Which of 10 crystals of space group P2_1/c has a longitudinal speed of sound of 7.413 km/s, within 0.200 km/s? I calculate the longitudinal speed of sound one candidate at a time with MACE-MPA-0 in MACE. Below, I list the known mean atomic mass of every candidate.

\begin{tabular}{lr}
\hline
candidate & mean atomic mass (u) \\
\hline
PdPtSe4 & 102.9 \\
SnPTe3 & 106.5 \\
TaVO4 & 49.3 \\
CaMg2WO6 & 36.9 \\
TaRuS4 & 68.4 \\
IrRuO4 & 59.5 \\
Sn2Sb2O7 & 53.9 \\
HfNbO4 & 55.9 \\
NbGaO4 & 37.8 \\
Y2Si2O7 & 31.5 \\
\hline
\end{tabular}

Guide for the choice: in earlier results for crystals of space group P2_1/c, crystals with a higher mean atomic mass have mostly had a lower longitudinal speed of sound. My first run is for PdPtSe4. The longitudinal speed of sound is 3.688 km/s. The result is below the target. Next is TaVO4, whose mean atomic mass is lower at 49.3 u. It gives 6.771 km/s. The linear estimate from the last two runs is a mean atomic mass near 38.1 u. The closest remaining candidate is NbGaO4, at 37.8 u. It gives 7.311 km/s. This crystal meets the target, which ends the search after three runs.